Which of 11 crystals that contain aluminium comes to an elastic constant C33 of 215 GPa, within 10 GPa, was determined through successive PBEsol calculations in VASP, one candidate per run.

The table below lists the candidates together with their formation energy, taken from earlier calculations.

```
candidate,structure,formation energy (eV/atom)
Al2Cu,P-3m1,-0.101
Al3GaSb2As2,R3m,-0.207
AlGa4As4P,I-4m2,-0.348
LaAl3Pd2,P6/mmm,-0.845
TiAl2Rh,P4/mmm,-0.639
Al5SbAs2P2,I-4m2,-0.389
Sc2AlInN4,I4/mmm,-1.231
BaAlSiH,P3m1,-0.471
Sr2NbAlO6,P4/mmm,-3.091
TaAlIr2,P4/mmm,-0.827
AlGaIn4N6,P3m1,-0.292
```

Among crystals that contain aluminium, a higher formation energy has in earlier results mostly gone with a lower elastic constant C33, which served as a guide in choosing the next candidate.

For Al5SbAs2P2, the first crystal calculated, the elastic constant C33 is 106 GPa. Since the value falls short of the target, the next candidate is Sc2AlInN4, whose formation energy is lower at −1.231 eV/atom. Its result is 368 GPa. Drawing a straight line through the last two points suggests a formation energy of roughly −0.739 eV/atom, and TaAlIr2, at −0.827 eV/atom, is the closest candidate left. Its value is 427 GPa. The result for TaAlIr2 moved away from the target, contrary to the rule of thumb, which shows that the formation energy is not the only factor. As the value is above the target, BaAlSiH is chosen next for its higher formation energy of −0.471 eV/atom, and it gives 64 GPa. A straight line through the last two results puts the target at a formation energy of about −0.619 eV/atom. Of the remaining candidates, TiAl2Rh comes closest with −0.639 eV/atom, and it gives 218 GPa. Its result meets the target of 215 GPa within the tolerance, which identifies it as the crystal sought.